We want a mean nearest-neighbour distance of 2.790 Å for In6SbAs3P2 (P3m1), within 0.001 Å. The setting to change is the biaxial strain in the (0001) plane. All runs are PET-OMAD-S calculations in UPET. Only a fixed set of settings can be used. These are 0, +1, +2 and +3 %.

The first setting is 0 %. It gives 2.782 Å.

So far the result is too low. Because stretching a crystal usually moves its atoms apart, the next setting is +1 %. It gives 2.790 Å. This is close enough to 2.790 Å. The search ends after two runs.